Which of 11 crystals that contain lead has a formation energy of -2.3120 eV/atom, to within 0.1000 eV/atom? We calculate the formation energy for one candidate at a time, using PBEsol in Quantum ESPRESSO.

We begin with the mean atomic mass, already known for each candidate and collected in the table.

```
candidate   structure  mean atomic mass (u)
Pb11Bi           Pmm2                 207.3
Ti2SiPb3O9     P4/mmm                  59.3
Zr2PbO3         P-6m2                  72.9
Pb2PH            P3m1                 111.6
BaSnPbO4       Cmc2_1                  75.3
CsNaPb2I6      P4/mmm                 133.2
CaNb2PbO6        P4mm                  52.9
AuHgPbSb2          Cm                 169.7
Si5GePb2           Cm                  78.4
PtPbTeSe       P4/mmm                 152.2
SiPbO4            I-4                  49.9
```

Earlier results for crystals that contain lead show that those with a higher mean atomic mass mostly have a higher formation energy, and we use this to guide the choice among the candidates.

Beginning with Pb2PH, we find 0.2272 eV/atom.

We are above the target and therefore move to a lower mean atomic mass. For CaNb2PbO6, at 52.9 u, we find -2.4621 eV/atom.

A linear estimate from the last two points places the target at a mean atomic mass of roughly 56.2 u. We therefore take Ti2SiPb3O9 (59.3 u), the nearest of those left, and obtain -2.2459 eV/atom.

We have therefore found the crystal we were looking for, after three runs in total.